Selecting a crystal with a prescribed minimum direct gap from crystals that contain germanium

Which of 8 crystals that contain germanium has a minimum direct gap of 2.064 eV, within 0.070 eV? The minimum direct gap is calculated with HSE12 in VASP 6.6.1 for one candidate at a time. Structural relaxation preceded these calculations and was performed with HSE06. Each candidate's mean atomic mass is known in advance and appears in the following table.

\begin{tabular}{lr}
\hline
candidate & mean atomic mass (u) \\
\hline
CdCu2GeSe2S2 (C2) & 66.77 \\
Ge2Bi2S5 (Cm) & 80.39 \\
ZnCu2GeSe2S2 (C2) & 60.90 \\
GeTe (R3m) & 100.11 \\
CaCu2GeSe2S2 (C2) & 57.73 \\
Ge2Bi2Te5 (Cm) & 133.47 \\
Ge2Bi2Se5 (Cm) & 106.45 \\
Cu2GePbSe2S2 (C2) & 78.62 \\
\hline
\end{tabular}

Among crystals that contain germanium, a higher mean atomic mass mostly goes with a smaller value of minimum direct gap, according to earlier results. The search makes use of this.

The first candidate is Ge2Bi2S5, with a minimum direct gap of 1.211 eV. To raise the value, the next candidate is CaCu2GeSe2S2, with a lower mean atomic mass of 57.73 u. Its result is 2.640 eV. A straight line through the last two results places the target at a mean atomic mass of about 66.86 u. Of the remaining candidates, CdCu2GeSe2S2 comes closest with 66.77 u, and it gives 1.652 eV. From a linear estimate, the target corresponds to a mean atomic mass of about 63.00 u. The search continues with ZnCu2GeSe2S2, whose mean atomic mass of 60.90 u is nearest, and obtains 1.692 eV. No untried candidate has a mean atomic mass between 57.73 u and 60.90 u, which is the range that the guiding rule and the results so far indicate for the wanted crystal. The search therefore stops at this point. Its closest result was the value of 1.692 eV for ZnCu2GeSe2S2.